# Screening crystals that contain oxygen for a target density

Using r2SCAN+D3(BJ)-ATM in the unnamed plane-wave code, we calculate the density of 13 crystals that contain oxygen in sequence until one reaches 6.9 g/cm³ within 0.2 g/cm³.

For all candidates, the mean atomic mass is available beforehand:

```
candidate  structure  mean atomic mass (u)
YScV2O8          I-4                 30.31
TiSnO4        I4_1md                 38.43
LaBiO4          C2/c                 68.65
CaCO3           R-3c                 20.02
MgHfSi2O7         C2                 33.72
KNbO3           C2/m                 36.00
AlGaCu2O4      P-3m1                 35.97
Ga2O3           C2/m                 37.49
SiGeSn2O8       Imm2                 38.84
H16C11O2         P-1                  6.22
MgO         P4_2/mnm                 20.15
Ta2O5           Cmmm                 63.13
Ba2AlSbO6     P4/mmm                 51.94
```

Prior data on crystals that contain oxygen link a higher mean atomic mass with a higher density in most cases. This relation directs the search. The first candidate is TiSnO4, with a density of 5.7 g/cm³. This is too low, so a crystal with a higher mean atomic mass follows: Ba2AlSbO6, with 51.94 u. It gives 6.8 g/cm³. After two runs, this crystal is identified as the one sought.